This search covers 10 crystals that contain barium. The target is a maximum zone-centre phonon frequency without LO shift of 218.0 cm⁻¹, within 10.0 cm⁻¹, and each candidate gets its own PET-OMat-S run in UPET. Each candidate's mean atomic mass is given here:

| candidate | structure | mean atomic mass (u) |
|---|---|---|
| BaZrO3 | cubic perovskite | 55.31 |
| Ba2CuI2Cl4 | I4/mmm | 81.53 |
| BaNiS3 | P6_3/mmc | 58.44 |
| BaHfSb2 | I4/mmm | 139.84 |
| BaLaNi2S6 | Fm-3m | 58.60 |
| BaTe | rock salt | 132.47 |
| BaCaMg4Bi4 | P2/m | 111.05 |
| Ba2TaSbO6 | P4/mmm | 67.34 |
| CsBaI3 | cubic perovskite | 130.19 |
| BaGa2Te4 | Cccm | 112.45 |

We use a trend from earlier results for crystals that contain barium: where the mean atomic mass is higher, the maximum zone-centre phonon frequency without LO shift is mostly lower.

First candidate: CsBaI3, with 111.5 cm⁻¹. That falls short. A lower mean atomic mass should help, so we take BaCaMg4Bi4 with 111.05 u. It yields 236.0 cm⁻¹. Fitting a straight line to the last two results points to about 113.82 u in mean atomic mass. Among those left, BaGa2Te4 is nearest with 112.45 u. Its result is 223.3 cm⁻¹. This crystal is the one we were looking for.